# Selecting one of the films that contain zinc by its surface energy

Aim: to find which of 15 films that contain zinc has a surface energy of 0.30 J/m², within 0.05 J/m². The surface energy is calculated with r2SCAN in VASP, one candidate at a time.

The mean nearest-neighbour distance of each candidate is known from earlier calculations and is listed below.

\begin{tabular}{lrrr}
\hline
candidate & crystal structure & film & mean nearest-neighbour distance (Å) \\
\hline
ZnSiN2(100) & Pna2\_1 & 7.9 Å & 1.7426 \\
Zn5TeS4(100) & I-4m2 & 7.8 Å & 2.3155 \\
Zn2BeSeS2(010) & Imm2 & 5.6 Å & 2.1853 \\
Mg3Zn2CdTe6(10-10) & P31m & 13.4 Å & 2.6794 \\
ZnCdHgTe3(100) & Imm2 & 9.0 Å & 2.7052 \\
Zn2CdHg3Te6(010) & Cm & 13.4 Å & 2.6957 \\
ZnS(11-20) & R3m & 5.7 Å & 2.2709 \\
ZnGeN2(11-20) & R3m & 9.6 Å & 1.8467 \\
MnZnS2(11-20) & P3m1 & 7.7 Å & 2.3065 \\
MgZnO2(010) & Pmc2\_1 & 16.8 Å & 1.9415 \\
CaZn2P2(10-11) & P-3m1 & 6.1 Å & 2.4256 \\
Zn3SeS2(11-20) & P3m1 & 7.7 Å & 2.2972 \\
Zn2CdSe3(11-20) & P3m1 & 4.1 Å & 2.4114 \\
ZnSiAsP(010) & Cc & 11.6 Å & 2.2965 \\
ZnIn4P4S(11-20) & R3m & 6.2 Å & 2.4545 \\
\hline
\end{tabular}

Among films that contain zinc, earlier calculations indicate that a larger mean nearest-neighbour distance usually goes with a lower surface energy, and the search is guided accordingly. The search starts with MnZnS2(11-20), which gives 0.51 J/m². Since the value lies above the target, CaZn2P2(10-11) is chosen for its larger mean nearest-neighbour distance of 2.4256 Å. Its result is 1.04 J/m². Against the rule of thumb, CaZn2P2(10-11) lies further from the target than before. The mean nearest-neighbour distance evidently does not decide the matter alone, and the search goes on. Since the value lies above the target, ZnCdHgTe3(100) is chosen for its larger mean nearest-neighbour distance of 2.7052 Å. Its result is 0.23 J/m². Estimate (straight line through the last two results): mean nearest-neighbour distance about 2.6810 Å. Nearest remaining: Mg3Zn2CdTe6(10-10) (2.6794 Å). Result: 0.30 J/m². This crystal is therefore the one sought, and no further candidates are examined.